# A wanted density among crystals that contain selenium

Target: a density of 5.6 g/cm³, within 0.2 g/cm³. Candidates: 12 crystals that contain selenium. I calculate them one by one with LDA, in GPAW.

The table gives the known mean atomic mass of every candidate.

| candidate | structure | mean atomic mass (u) |
|---|---|---|
| SnPb3Te2Se2 | I4/mmm | 144.2 |
| Sn3PbTe2Se2 | I4/mmm | 122.1 |
| Ga2CdSe4 | I-4 | 81.1 |
| TaSe2 | P6_3/mmc | 113.0 |
| SiSe2 | P2_1/c | 62.0 |
| WMoSeS3 | P3m1 | 75.8 |
| Cu3PSe4 | P-43m | 67.2 |
| GeSn2Se3 | P-3m1 | 91.2 |
| Zr2Te2SeS | P3m1 | 91.4 |
| Hg4Se3S | Cm | 133.9 |
| Hg4SeS3 | P3m1 | 122.2 |
| LiAl2AgSe4 | I-4 | 60.6 |

Previous results for crystals that contain selenium link mean atomic mass and density. Those with a higher mean atomic mass mostly have a higher density, and I choose on that basis.

First candidate: Zr2Te2SeS. Result: 6.0 g/cm³.

That is above the target. Next is Ga2CdSe4, with a lower mean atomic mass of 81.1 u. Result: 5.5 g/cm³.

That is the crystal sought. I needed two runs to find it.